Which biaxial strain in the (0001) plane gives MgZnHgS3 (P3m1) a mean nearest-neighbour distance of 2.3934 Å, within 0.0010 Å, is determined here by calculations with PBEsol in VASP. Runs could be performed at -2.4, -1.6, -0.8 and 0 % and at no other settings.

The first run, at 0 %, gives 2.4032 Å. The value so far was too high. Since stretching a crystal usually moves its atoms apart, the next run moved to -0.8 %, which gave 2.3970 Å. A straight line through the last two runs reaches the target at about -1.26 %. The nearest available setting is -1.6 %, which gives 2.3906 Å. Between -1.6 % and -0.8 %, which are neighbours among the available settings, the target of 2.3934 Å is crossed, yet both results miss the tolerance. Of these, -1.6 % comes closest at 2.3906 Å. Linear interpolation places the target near -1.25 %.